# Search among crystals that contain oxygen for a target heat capacity at 300 K

Calculations with PET-OMAD-S in UPET 0.3.1 were made, one candidate at a time, to find which of 14 crystals that contain oxygen had a heat capacity at 300 K of 21.6 J/(K·mol of atoms) within 0.3 J/(K·mol of atoms). For all candidates the mean atomic mass was known in advance:

| candidate | mean atomic mass (u) |
|---|---|
| GaCuO2 (R-3m) | 41.32 |
| Ba2CuBrO2 (R-3m) | 75.02 |
| NbGaO4 (P2/c) | 37.77 |
| MgZnO2 (R-3m) | 30.42 |
| Bi2SO2 (P-3m1) | 96.40 |
| CdCO3 (R-3c) | 34.48 |
| HfSiO (P4/nmm) | 74.19 |
| LiNbO3 (R-3) | 29.57 |
| CaO (rock salt) | 28.04 |
| Mg2TiSnO6 (R3) | 31.12 |
| BAsO4 (I-4) | 24.95 |
| Ba2ZrTiO6 (Fm-3m) | 50.97 |
| MgO (P4_2/mnm) | 20.15 |
| Rh2O3 (R-3c) | 50.76 |

For crystals that contain oxygen, a higher mean atomic mass had mostly gone with a higher heat capacity at 300 K in earlier results, and this was used to decide which candidate to try. MgZnO2 came first and gave a heat capacity at 300 K of 20.6 J/(K·mol of atoms). Being too low, the result pointed to a higher mean atomic mass. GaCuO2 (41.32 u) was calculated next and gave 19.6 J/(K·mol of atoms). Against the rule of thumb, GaCuO2 took the result further from the target. The mean atomic mass was clearly not the only factor, and the search continued. Since the value fell short of the target, Ba2ZrTiO6, with its higher mean atomic mass of 50.97 u, was taken next, giving 21.2 J/(K·mol of atoms). This was too low, so a crystal with a higher mean atomic mass came next: HfSiO, whose mean atomic mass was 74.19 u. It gave 21.6 J/(K·mol of atoms). With 21.6 J/(K·mol of atoms), HfSiO was within the tolerance. The search ended after four runs.